**The biaxial strain in its plane at which WMoTe4 (single layer) reaches a target film height**

The aim is to find the biaxial strain in its plane that gives WMoTe4 (single layer) a film height of 3.58 Å, to within 0.01 Å. We run calculations with PBEsol in VASP 6.6.1 to find it. Only the following settings are possible for the runs: -1.2, 0, +1.2 and +2.4 %.

At 0 %, the first run gives 3.62 Å. The value is too high. With only one run, we do not know which direction helps. We try -1.2 % next and get 3.65 Å.

A linear estimate from the last two runs gives about +1.6 %. The closest setting we have is +1.2 %. The run there gives 3.58 Å. This result is within the tolerance. The search took three runs in total.